## Adjusting biaxial strain in the (0001) plane to set the maximum zone-centre phonon frequency without LO shift of C (P6_3/mmc)

The aim was a maximum zone-centre phonon frequency without LO shift of 1478.42 cm⁻¹ for C (P6_3/mmc), with a tolerance of 8.00 cm⁻¹, reached by varying the biaxial strain in the (0001) plane. All runs were done in CP2K 2026.2 at the LDA level. Runs were available for 0, +1, +2 and +3 %, and only for these.

The first run, at 0 %, gave 1590.43 cm⁻¹.
The first run used a setting at one end of the range and gave a value that was too high. The search therefore moved to the only side left and tried +2 %, which gave 1477.29 cm⁻¹.
This was within the tolerance, and the search ended after two runs.
Interpolated between the runs, exactly 1478.42 cm⁻¹ would have been reached at about +1.98 %.